Screening films that contain tin for a given surface energy

This section looks for a surface energy of 0.377 J/m², within 0.030 J/m², among 10 films that contain tin. We compute the surface energy of each candidate separately, with MACE-MPA-0 in MACE.

The mean nearest-neighbour distance of each candidate is known from earlier calculations. The values are listed below.

```
candidate       crystal structure    film  mean nearest-neighbour distance (Å)
Sr2SnO4(110)                 Cmce  13.0 Å                                 2.16
Sn3N4(0001)                P6_3/m   5.2 Å                                 2.04
Ba2SnO4(001)               I4/mmm  20.2 Å                                 2.28
Ni3Cu2Sn2(001)               C2/m   9.7 Å                                 2.45
GeSnO4(100)                 I-4m2   5.8 Å                                 1.90
CuAg2Sn(100)               Pmn2_1   4.6 Å                                 2.77
ZnCo2Sn(110)               P4/mmm   6.4 Å                                 2.55
ZrSnTe(100)                P4/nmm   4.1 Å                                 2.92
CuAuSn8(010)                 C222  11.6 Å                                 2.79
CuPtSn2(11-20)              P-3m1   4.1 Å                                 2.65
```

Among films that contain tin, earlier results link a larger mean nearest-neighbour distance to a lower surface energy in most cases. This guides the search.

For ZnCo2Sn(110), the first candidate, the surface energy is 1.041 J/m².

This lies above the target. We therefore try CuAuSn8(010), whose mean nearest-neighbour distance is larger, at 2.79 Å. Its result is 0.323 J/m².

The last two results define a straight line. It meets the target at a mean nearest-neighbour distance of about 2.77 Å. CuAg2Sn(100), at 2.77 Å, is nearest among those left. It yields 0.582 J/m².

No crystal was found. The window for the mean nearest-neighbour distance was 2.77 Å to 2.79 Å. This window follows from the data and from the rule behind the search. None of the untried candidates falls inside it. The closest result was 0.323 J/m², for CuAuSn8(010).